At what biaxial strain in the (0001) plane does the volume per atom of Si2Ge (P-3m1) reach 20.221 Å³, within 0.070 Å³? Calculations with PBEsol in VASP answer this. Only a limited set of settings is available. It consists of -2, -1, 0, +1 and +2 %.

We start at 0 %. The result is 20.851 Å³.
Here the result is too high. It is known that stretching a crystal usually gives it more volume. Following this, we try −1 %. It yields 20.524 Å³.
By a straight line through the last two points, the target lies at about −1.9 %. The run at −2 %, the nearest setting, gives 20.203 Å³.
Close enough. The target of 20.221 Å³ is reached, and the search ends after three runs.